We have been determining, by calculation with SevenNet-l3i5+D3(BJ) in SevenNet, which biaxial strain in the (100) plane gives MgTaNbO6 (P-42_1m) an in-plane stress of −6.951 GPa to within 0.700 GPa. Only the settings -3, -1.5, +1.5 and +3 % were available for runs, and no values between them have been computed.

The search opened with a run at −1.5 %, which gave −3.618 GPa. The value obtained so far was too high, and since more stretching needs more tensile stress, the search moved to −3 %, which gave −7.240 GPa. The result matches the target of −6.951 GPa within the tolerance, and with two runs made the search was finished. Exactly −6.951 GPa would, on interpolating between the runs, be reached at about −2.88 %.